Question: at which share of Br replaced by I does the band gap of CsPbBr3 (cubic perovskite) reach 1.909 eV, within 0.020 eV? We answer this with r2SCAN calculations in the unnamed plane-wave code. Runs are only possible at 0, 16.7, 66.7, 83.3 and 100 %.

We start at 66.7 %. The result is 1.736 eV. The value is below the target. To find the direction, a second run is made at 0 %. The result is 2.034 eV.

The last two runs suggest, by a straight line, a setting of about 28 %. The closest we can use is 16.7 %. It gives 1.898 eV. This matches 1.909 eV within the tolerance. No further runs are needed.